**Finding the share of Se replaced by S that gives CdHgTeSe (R3m) the wanted mean nearest-neighbour distance**

At what share of Se replaced by S does CdHgTeSe (R3m) reach a mean nearest-neighbour distance of 2.688 Å, within 0.004 Å? To find out, I run calculations with PBEsol in VASP. For reference, the settings that can be run are 0, 33.3, 66.7 and 100 %. Values in between cannot be computed directly.

Starting at 66.7 %, the calculation gives 2.620 Å. That is too low. With one run it is not yet clear which way to go, so a second run is made at 0 %. It gives 2.686 Å. The target of 2.688 Å is now met within the tolerance, so the search ends after two runs.